The band gap of 8 crystals of space group I4mm that contain oxygen is calculated one by one with PBEsol in VASP 6.6.1 until one comes within 0.070 eV of 4.574 eV. The crystal structures had been relaxed with PBE before these calculations.

The table below gives the known mean atomic mass of each candidate.

```
candidate  mean atomic mass (u)
TaSbO5                     54.7
BaCaTiO4                   41.3
BaCaRuO4                   48.9
SrCaVO4                    34.7
SrVZnO4                    38.3
HfMoO5                     50.6
Y4Br3ClO4                  57.9
VMoO5                      32.4
```

For crystals of space group I4mm that contain oxygen, earlier results indicate that the mean atomic mass and the band gap tend to rise together: a higher mean atomic mass mostly means a larger band gap. The choice of candidates follows this.

For the first candidate, HfMoO5, the calculated band gap is 0.937 eV. The result is too low. Turning to a higher mean atomic mass, the next candidate is Y4Br3ClO4 (57.9 u), which gives 4.552 eV. The crystal therefore meets the condition, and no further candidates need to be checked.